## Selection of a crystal by band gap from crystals that contain selenium

The target was a band gap of 1.39 eV, within 0.10 eV, among 13 crystals that contain selenium. Calculations used GLLB-SC in GPAW, one candidate at a time. All structures were taken from prior relaxations with PBEsol.

Each candidate's mean atomic mass was available in advance and is tabulated here.

| candidate | structure | mean atomic mass (u) |
|---|---|---|
| Cd5HgTeSe5 | Cm | 107 |
| MgZnSe2 | R3m | 62 |
| Mg3Te2Se | I-4m2 | 68 |
| Zn4Se3O | P-43m | 64 |
| CdSe2 | Pa-3 | 90 |
| SnPb2Te2Se | P-3m1 | 145 |
| Cd2Sn2SeS3 | Cm | 80 |
| Na3SbSe4 | I-43m | 63 |
| Mg4Te2SeS | Pm | 58 |
| SnPb2TeSe2 | I4mm | 136 |
| KYSe2 | R-3m | 71 |
| CdHgSnSe4 | I-4 | 107 |
| Zn2Cd4Te5Se | Pmm2 | 108 |

The search drew on earlier results for crystals that contain selenium, in which a higher mean atomic mass mostly coincided with a smaller band gap.

1. For KYSe2, the first candidate, the result was 3.70 eV.
2. Above target, so the search moved to a higher mean atomic mass: Zn2Cd4Te5Se (108 u) gave 1.41 eV.

This crystal met the target, so the search stopped here.